This page records a search for the biaxial strain in the (0001) plane that gives LiIO3 (P6_3) a minimum direct gap of 6.14 eV, within 0.03 eV. All runs were made with GLLB-SC in GPAW. The crystal structures had been relaxed with PBE before these calculations. Runs may be carried out at -2, -1, 0, +1 and +2 %, and at no other settings.

A first run at -2 % gives 5.76 eV. Too low a value was returned by the first run, made at an extreme setting. This left settings on a single side, of which -1 % was taken next. It gave 5.88 eV. The linear estimate from the last two runs is about +1.2 %. At +1 %, the closest setting available, 6.14 eV is obtained. Since the tolerance is satisfied, the search stops at this point, after three runs.